## Finding the pressure that gives Al2Cu (I4/mcm) a target mean nearest-neighbour distance

At what pressure does Al2Cu (I4/mcm) reach a mean nearest-neighbour distance of 2.5112 Å, to within 0.0020 Å? Calculations with EAM in LAMMPS can settle this. The choice is limited to 0, 2.5, 5 and 7.5 GPa, so any answer has to be one of those.

I started at 0 GPa, which gives 2.5254 Å. The value so far is too high. Since pressure usually brings the atoms closer together, the next setting to try is 2.5 GPa, and that gives 2.5110 Å. That meets the target within the tolerance, and the search ends here.